I tried to identify which of 16 crystals that contain nitrogen has a density matching 8.2 g/cm³ within 0.3 g/cm³. For this I ran CHGNet 0.3.0 calculations in the chgnet package, one candidate at a time.

For every candidate the mean atomic mass was known beforehand, as shown in the table.

| candidate | structure | mean atomic mass (u) |
|---|---|---|
| GaAlN2 | Pmc2_1 | 31.18 |
| InAlN2 | P3m1 | 42.45 |
| ScAlN2 | P4/mmm | 24.99 |
| WN | wurtzite | 98.92 |
| GaN | NiAs type | 41.87 |
| Sc2Hf2InN5 | R-3m | 63.17 |
| Hf5NbC3N3 | P3m1 | 88.62 |
| GaAlN2 | R3m | 31.18 |
| HfNbCN | R3m | 74.35 |
| LaN | rock salt | 76.46 |
| Ga4AsN3 | P-43m | 49.48 |
| ZnGeN2 | Pna2_1 | 41.51 |
| ZrHfCN | Cm | 73.93 |
| HfMoN2 | P-6m2 | 75.61 |
| Al4CN2O | I-42m | 20.49 |
| Ga3AlN4 | P-43m | 36.52 |

For crystals that contain nitrogen, earlier results suggest that the density is mostly higher when the mean atomic mass is higher. I used this rule to pick candidates.

The first candidate I calculated was ScAlN2, and its density came out as 4.1 g/cm³. The value was too low. I therefore picked Ga4AsN3, with a higher mean atomic mass of 49.48 u, and got 5.6 g/cm³. The straight line through the two most recent results meets the target at a mean atomic mass of about 91.93 u. The nearest candidate still left was Hf5NbC3N3 (88.62 u), which gave 12.3 g/cm³. I drew a straight line through my last two results, which reaches the target at a mean atomic mass of roughly 64.67 u. I therefore chose Sc2Hf2InN5, whose mean atomic mass is 63.17 u, and got 7.8 g/cm³. From a linear estimate based on the last two results, the target should lie near a mean atomic mass of 65.43 u. The closest remaining candidate was ZrHfCN, at 73.93 u, which gave 9.9 g/cm³. In the end, the search gave no crystal in the range I needed. My results and the search rule placed the wanted mean atomic mass between 63.17 u and 73.93 u, and none of the candidates still open to me has a value there. The nearest result I obtained belongs to Sc2Hf2InN5, with 7.8 g/cm³.